Finding the pressure at which YbGdAl2O6 (P-3m1) reaches a target lattice parameter a

To find the pressure that brings the lattice parameter a of YbGdAl2O6 (P-3m1) to 3.3590 Å (tolerance 0.0040 Å), we ran a series of MACE-MPA-0+D3(BJ) calculations in MACE. Only the settings 0, 2.5, 5 and 10 GPa are accessible in the present set of runs.

Our initial setting of 2.5 GPa gives 3.3798 Å. At this stage the result was too high. It is known that pressure usually shortens the lattice parameters, so 5 GPa was chosen next, giving 3.3573 Å. The result agrees with the target of 3.3590 Å within the tolerance, so the search stopped here.